Aim: among 16 films that contain nickel, find one with a density of states near the Fermi level of 0.26 states/eV per atom (tolerance 0.04 states/eV per atom). Each candidate is calculated in turn with PBEsol, using the unnamed plane-wave code.

Earlier calculations already give the mean nearest-neighbour distance of every candidate. Listed below.

\begin{tabular}{lrrr}
\hline
candidate & crystal structure & film & mean nearest-neighbour distance (Å) \\
\hline
Ni9Si16Ge2(311) & – & 15 Å, Ge at the surface & 2.2906 \\
ZnBe6Ni(11-20) & R-3m & 7.3 Å & 2.1888 \\
Fe3Ni2Pt(100) & Pmma & 5.5 Å & 2.4573 \\
Al13Co6Ni3Ir6Si2(110) & – & 8 Å, Si at the surface & 2.3828 \\
Al6NiCuPt2(11-20) & P3m1 & 8.3 Å & 2.4568 \\
NiCuAgSn(010) & P2\_1/m & 8.6 Å & 2.5867 \\
Al2Ni9Si16(311) & – & 15 Å, Al at the surface & 2.2855 \\
NiSi2(311) & fluorite & 4.9 Å & 2.2835 \\
Ni2PtRu3(100) & Pmma & 7.4 Å & 2.4762 \\
Ni3Sn(10-10) & P6\_3/mmc & 13.6 Å & 2.4928 \\
Al5Co2NiIr2(110) & P2/m & 7.9 Å & 2.4220 \\
NiPdGe2(010) & P2\_1/m & 3.5 Å & 2.3982 \\
Al13Co6Ni3Ag2Ir6(110) & – & 8 Å, Ag at the surface & 2.4503 \\
Al4CoNiRu2(100) & I4/mmm & 4.2 Å & 2.4469 \\
Ni9Si16Sn2(311) & – & 15 Å, Sn at the surface & 2.2935 \\
Al13Co6Ni3Pt2Ir6(110) & – & 8 Å, Pt at the surface & 2.4388 \\
\hline
\end{tabular}

In earlier results for films that contain nickel, a higher density of states near the Fermi level was mostly found together with a larger mean nearest-neighbour distance. This steers the choice.

1. For Al13Co6Ni3Pt2Ir6(110), taken first, the calculated density of states near the Fermi level is 0.65 states/eV per atom.
2. Result above target. Next candidate Al13Co6Ni3Ir6Si2(110), whose mean nearest-neighbour distance of 2.3828 Å is smaller. It gives 0.51 states/eV per atom.
3. The last two results, joined by a straight line, meet the target at a mean nearest-neighbour distance of about 2.2828 Å. Of the remaining crystals, NiSi2(311) (2.2835 Å) is closest. It gives 0.43 states/eV per atom.
4. Since the last result is too high, tried ZnBe6Ni(11-20) (a smaller mean nearest-neighbour distance, 2.1888 Å) and got 0.27 states/eV per atom.

Match found: this is the crystal that was looked for. Search closed.